Task: find the biaxial strain in the (0001) plane at which WMoO4 (P-6m2) has a density of 7.992 g/cm³ ± 0.020 g/cm³, using PBE+D3(BJ) in VASP 6.6.1. Only -1, 0, +1 and +2 % are available as settings for the runs.

The first run, at 0 %, gives 8.271 g/cm³. The current result is too high. Because stretching a crystal usually lowers its density, the step goes to +2 %. It gives 8.006 g/cm³. The result is close enough to 7.992 g/cm³, and the search ends here.